At what biaxial strain in the (001) plane does the density of YScTa2O8 (C2) reach 7.21 g/cm³, within 0.01 g/cm³? To be settled by PBE calculations in Quantum ESPRESSO. Calculations are limited to the settings 0, +0.5, +1 and +1.5 %.

The first calculation, at 0 %, comes out at 7.25 g/cm³. The result is too high, and stretching a crystal usually lowers its density. Moved to +1 % accordingly, which gives 7.17 g/cm³. The last two runs, joined by a straight line, meet the target at roughly +0.50 %. Using +0.5 %, the nearest available, gives 7.21 g/cm³. This is close enough to 7.21 g/cm³, so the search ends here, after three runs.